Out of 11 crystals that contain nitrogen, I looked for one with a Young's modulus of 320 GPa, within 10 GPa. Each candidate was calculated in turn using MACE-MPA-0 in MACE 0.3.16.

The following table shows the volume per atom of each candidate, which was obtained in earlier calculations.

| candidate | volume per atom (Å³) |
|---|---|
| Hg2SiGeN4 (P3m1) | 13.37 |
| ZrTi2N3 (C2/c) | 10.57 |
| HfNbN (P3m1) | 14.46 |
| W2Mo3N5 (P-6m2) | 9.90 |
| CrMo2N3 (R-3c) | 9.44 |
| La2Sc8AlInN12 (C2/m) | 12.56 |
| Ti5C2N3 (I4/mmm) | 9.86 |
| TaVCN (Cm) | 10.19 |
| TaNbN2 (Pm) | 11.37 |
| YSc4InN6 (P4mm) | 12.41 |
| TaNb3VN5 (Cm) | 10.57 |

Among crystals that contain nitrogen, previous results show that the Young's modulus is mostly lower where the volume per atom is larger, so the choice was guided by the volume per atom.

I began with YSc4InN6, which gives 305 GPa. The value is below the target, so the next candidate has a smaller volume per atom. This is TaNbN2 (11.37 Å³), which gives 270 GPa. TaNbN2 gives a result further from the target, which goes against the rule of thumb and shows that the volume per atom is not all that counts. The search continues below. Since the result is too low, I moved to ZrTi2N3, whose volume per atom is smaller at 10.57 Å³, and this gives 320 GPa. This lies close enough to the target of 320 GPa, so the search ended with this crystal after three runs.